Which of 10 crystals that contain arsenic reaches an elastic constant C11 of 278.83 GPa, within 7.00 GPa? We answer by computing candidates in turn with PET-OMAD-S in UPET.

Earlier calculations give the mean nearest-neighbour distance of each candidate, as listed below.

| candidate | structure | mean nearest-neighbour distance (Å) |
|---|---|---|
| HfMoAsC | P3m1 | 2.33 |
| AlGa2In2As5 | R3m | 2.50 |
| Al2GaSb2As | I-4m2 | 2.57 |
| Li2TaAsO6 | P4/m | 1.96 |
| GaAl3As4 | R3m | 2.46 |
| Ga3In2As4N | R3m | 2.36 |
| Nb6AlAs | Pm-3 | 2.63 |
| AlIn2As2N | I-4m2 | 2.34 |
| KZnAs | P6_3/mmc | 2.79 |
| Al6SbAs4P | P3m1 | 2.46 |

Previous results on crystals that contain arsenic indicate that the elastic constant C11 is mostly lower where the mean nearest-neighbour distance is larger. The search relies on this trend. We compute Al6SbAs4P first and obtain 110.78 GPa. Since the value is below the target, we try Li2TaAsO6, with a smaller mean nearest-neighbour distance of 1.96 Å. This gives 279.48 GPa. This lies within the tolerance, so this crystal is the one looked for.